The aim was to find which of 8 crystals of three elements had a minimum direct gap of 1.39 eV, within 0.10 eV. The minimum direct gap was calculated for one candidate at a time with PBEsol in GPAW with local orbitals. The table below gives the known mean atomic mass of every candidate.

```
candidate  structure  mean atomic mass (u)
AlGa3Sb4        P3m1                 90.40
MgAs2O6     P4_2/mnm                 30.02
Tl2SnSe3         P-1                127.40
AgBiSe2          R3m                118.70
CuBTe2         I-42d                 82.39
AlNO4            I-4                 17.50
Al2AsP           R3m                 39.96
HfSi3O8         C2/m                 32.56
```

Earlier data on crystals of three elements linked a higher mean atomic mass with a smaller minimum direct gap in most cases. This relation, limited to crystals of three elements, directed the search.

The first calculation, for AgBiSe2, returned 1.24 eV.

Below target, so the search moved to a lower mean atomic mass: AlGa3Sb4 (90.40 u) gave 0.16 eV.

With AlGa3Sb4 the result moved away from the target, contrary to the rule of thumb. More than the mean atomic mass was involved, so the search went on. Since the value fell short of the target, CuBTe2 was chosen for its lower mean atomic mass of 82.39 u. Its result was 1.39 eV.

It matched 1.39 eV within the tolerance, which identified it as the crystal looked for. The search took three runs.